At which strain along [001] under uniaxial stress does the band gap of MgF2 (rutile) come to 7.89 eV, within 0.01 eV? We run LAK calculations in VASP to find out. We restrict the search to -2, -1, 0, +1 and +2 %, since the setup allows runs at these settings only.

The first run, at 0 %, gives 7.99 eV.

We are above the target, but one result cannot show the direction. A second run at +1 % gives 7.94 eV.

By a linear estimate, the target lies at about +2.0 %. The run at +2 %, the nearest available setting, gives 7.89 eV.

This is within the tolerance, so the search ends.